For Al2GaInO6 (Cm), the biaxial strain in the (010) plane is sought that gives an effective hole mass of 2.790 mₑ to within 0.020 mₑ. Each setting is evaluated with PBEsol in VASP. Because the runs were restricted to -3, -1.5, 0 and +1.5 %, intermediate settings are not considered here.

The first run, at 0 %, gives 2.634 mₑ. This is below the target, and a single run does not show in which direction to move, so a second run is made at −1.5 %. It gives 2.485 mₑ. Drawing a straight line through the two most recent results puts the target near +1.6 %. The closest setting that can be used, +1.5 %, yields 2.801 mₑ. Since the target of 2.790 mₑ is met within the tolerance, the search stops here.

All calculations made in the course of the search appear in the following table, in chronological order.

```
strain (%)  hole mass (mₑ)
0                    2.634
−1.5                 2.485
1.5                  2.801
```